How the biaxial strain in the (100) plane changes the band gap of SiGeO4 (Cmmm)

We want the band gap of SiGeO4 (Cmmm) to equal 5.20 eV, within 0.06 eV. The setting we vary is the biaxial strain in the (100) plane. Each run is an mBJ calculation in VASP 6.6.1. Keep in mind how the structures were prepared. They were relaxed earlier with PBEsol. Keep in mind that only a few settings are available. They are -2, -1, 0, +1 and +2 %.

At 0 %, the first calculation yields 4.82 eV. The result is below the target. We do not yet know the direction to move. We try -1 % and get 5.10 eV. The direction was correct, but the step was too small. So we try -2 %. The result is 5.38 eV. The settings -2 % and -1 % are neighbours. The target of 5.20 eV lies between their results. Neither result is within the tolerance, though. The closer one is -1 %, with 5.10 eV. A straight line between the two results reaches the target at about -1.4 %.